This part records a search among 13 crystals that contain potassium for a basal-plane lattice thermal conductivity at 300 K of 5.4 W/(m K), within 0.2 W/(m K). Each candidate was calculated on its own with PET-MAD-S 1.6 in UPET 0.3.1. Here are the candidates with their mean atomic mass, which I had before the search.

| candidate | mean atomic mass (u) |
|---|---|
| KSnAs (P6_3mc) | 78 |
| K2Mg2SbP (P4mm) | 47 |
| KLaTe2 (R-3m) | 108 |
| KLaO2 (R-3m) | 53 |
| KYTe2 (R-3m) | 96 |
| KTlO2 (R-3m) | 69 |
| KYO2 (R-3m) | 40 |
| K4ZnAs2 (R-3m) | 53 |
| KLiSe (P4/nmm) | 42 |
| KMgAs (P4/nmm) | 46 |
| KMgP (P4/nmm) | 31 |
| KMgBi (P4/nmm) | 91 |
| KBiS2 (R-3m) | 78 |

In my earlier results for crystals that contain potassium, those with a higher mean atomic mass mostly have a lower basal-plane lattice thermal conductivity at 300 K. I used this to guide the choice, but only within crystals that contain potassium. The first candidate was KYO2. Its basal-plane lattice thermal conductivity at 300 K came out as 9.5 W/(m K). To bring the value down, I turned to a crystal with a higher mean atomic mass. That was KMgBi, at 91 u, which gave 3.9 W/(m K). That is too low, so I moved to a crystal with a lower mean atomic mass: KTlO2, at 69 u. It gave 5.3 W/(m K). With this result within the tolerance, the search is over after three runs, and this is the crystal I was after.